Picking a crystal from crystals that contain lead by its elastic constant C11

One of 9 crystals that contain lead is wanted with an elastic constant C11 of 75.15 GPa, within 9.00 GPa. Candidates are calculated one at a time with PBE, using the unnamed plane-wave code.

For every candidate, the formation energy is known from previous calculations, as the following table shows.

| candidate | structure | formation energy (eV/atom) |
|---|---|---|
| ZnPb | CsCl type | 0.17 |
| Cd2PbP2 | P-4m2 | 0.12 |
| CdPbS2 | R-3m | -0.53 |
| SrSn2PbO6 | P4/mmm | -1.73 |
| Sr2TiPbO6 | P4/mmm | -2.31 |
| InPt5Pb | P4/mmm | -0.19 |
| Ge3Pb | P-4m2 | 0.18 |
| Na2CdPb | F-43m | -0.16 |
| PbZrO3 | cubic perovskite | -2.42 |

Past results for crystals that contain lead suggest that a higher formation energy mostly comes with a lower elastic constant C11. The search leans on that tendency when picking candidates.

To start with, InPt5Pb is calculated and gives 197.30 GPa. Being too high, the result points towards a higher formation energy, so Ge3Pb is tried next. Its formation energy is 0.18 eV/atom, and it yields 79.53 GPa. That is within the tolerance, so this crystal is the one the search was looking for, found after two runs.